The aim is to find, among 10 crystals that contain tellurium, a crystal whose band gap is 1.87 eV to within 0.10 eV. The band gap was computed with DD-r2SCANH in VASP, one candidate at a time. The crystal structures used here had been relaxed beforehand with HSE06. The mean atomic mass of every candidate is known in advance and is listed below.

```
candidate    structure  mean atomic mass (u)
Zn3TeS2         Cmc2_1                  64.6
Zn6Te5S           P31m                  88.5
Zn6TeS5           P31m                  56.7
Al2Ag2TeSe3         C2                  79.3
AlAuTe2          I-42d                 119.8
Ag3TeC3S2N3         Cm                  49.4
ZnTe            P6_422                  96.5
Cd4TeSeS2          I-4                  90.0
GaBiTeO6          P312                  55.8
TeO2          P4_12_12                  53.2
```

In earlier results for crystals that contain tellurium, the mean atomic mass and the band gap mostly move in opposite directions, so that a higher mean atomic mass goes with a smaller band gap. We use this to pick candidates.

We started with Ag3TeC3S2N3, which gives 4.34 eV.

Too high a value calls for a higher mean atomic mass. The next candidate is ZnTe, at 96.5 u, and it gives 1.38 eV.

A linear estimate from the last two results places the target near a mean atomic mass of 88.7 u. The closest remaining candidate is Zn6Te5S, at 88.5 u, which gives 2.21 eV.

Fitting a straight line to the last two results gives a mean atomic mass of about 91.8 u for the target. The next candidate is Cd4TeSeS2 (90.0 u), the nearest one remaining, which gives 1.84 eV.

This crystal therefore meets the requirement, and no further candidates need to be calculated.